# Targeting a given mean nearest-neighbour distance within crystals that contain ruthenium

Among 15 crystals that contain ruthenium, we seek one whose mean nearest-neighbour distance is 2.5669 Å within 0.0200 Å, calculating candidates one by one with revPBE in SIESTA 5.4.2.

Known values of mean atomic mass for the candidates are as follows.

| candidate | structure | mean atomic mass (u) |
|---|---|---|
| AlRuBi2O6 | P4/mmm | 64.2 |
| NiRuSi4 | R-3m | 45.4 |
| Co2NiRuSi8 | C2/m | 41.9 |
| BaSrRu2O6 | Imm2 | 52.3 |
| Ni3Pd2RuSi3 | Amm2 | 63.8 |
| TiRu | CsCl type | 74.5 |
| Ru3WO8 | Cmmm | 51.3 |
| RuSi | CsCl type | 64.6 |
| NiIrRuSi6 | Imm2 | 57.8 |
| ZrHfRuN3 | P2_1/m | 68.8 |
| TaNbRu2 | P4/mmm | 119.0 |
| ZnNiRu2 | P4/mmm | 81.6 |
| RuMoN2 | P-3m1 | 56.3 |
| Sr2ZrRuO6 | I4/m | 46.4 |
| YRu3Si2 | P6/mmm | 74.7 |

Earlier results for crystals that contain ruthenium show that those with a higher mean atomic mass mostly have a larger mean nearest-neighbour distance, and this guides the choice of candidates.

Calculation starts with BaSrRu2O6, whose mean nearest-neighbour distance comes out at 2.1447 Å. A value that is too low calls for a higher mean atomic mass, so ZnNiRu2, whose mean atomic mass is 81.6 u, is calculated next, giving 2.6203 Å. The last two results, taken along a straight line, suggest a mean atomic mass of roughly 78.3 u. Among the candidates left, YRu3Si2 with 74.7 u is the closest match and gives 2.5704 Å. This is the crystal that matches 2.5669 Å, found after three runs.